The question for Al2S3 (R-3c) is which biaxial strain in the (0001) plane gives a density of 2.730 g/cm³ within 0.006 g/cm³. Runs with SevenNet-l3i5 in SevenNet settle it. The available runs cover 0, +1, +2 and +3 % and no other settings.

We start at 0 % and obtain 2.843 g/cm³. So far the result is too high. It is known that stretching a crystal usually lowers its density. This points to +1 % as the next setting, which yields 2.805 g/cm³. A straight line through the last two runs reaches the target at about +3.0 %. The nearest available setting is +3 %, which gives 2.732 g/cm³. The result is close enough to 2.730 g/cm³, and no further runs are needed.